### Which biaxial strain in the (001) plane gives LiF (rock salt) the wanted band gap

To find the biaxial strain in the (001) plane that gives LiF (rock salt) a band gap of 8.855 eV within 0.020 eV, I ran PBEsol calculations in CP2K. The available settings for runs are -1.6, -0.8, 0, +0.8 and +1.6 %, and no others.

I started at 0 %, which gives 8.952 eV.

That is too high, and one run does not show which way to go, so the second run is at -0.8 %. It gives 9.023 eV.

A linear estimate through the last two runs gives about +1.09 %. +0.8 % is the nearest setting there, with 8.850 eV.

This lies within the tolerance of the target, which ends the search.